The aim is to find the biaxial strain in the (010) plane at which WMo3Se8 (Pmm2) has a mean nearest-neighbour distance of 2.5304 Å, within 0.0010 Å. Each run is an r2SCAN+rVV10 calculation in VASP. Only the settings -1.5, -0.75, 0, +0.75 and +1.5 % are available for runs.

Run 1, at -0.75 %: 2.5260 Å. The current value is too low. Since stretching a crystal usually moves its atoms apart, the next run uses +0.75 %, which gives 2.5359 Å. From the last two runs, a linear estimate gives roughly -0.08 %. The closest setting that can be used is 0 %. It yields 2.5304 Å. That meets the target of 2.5304 Å. Search complete.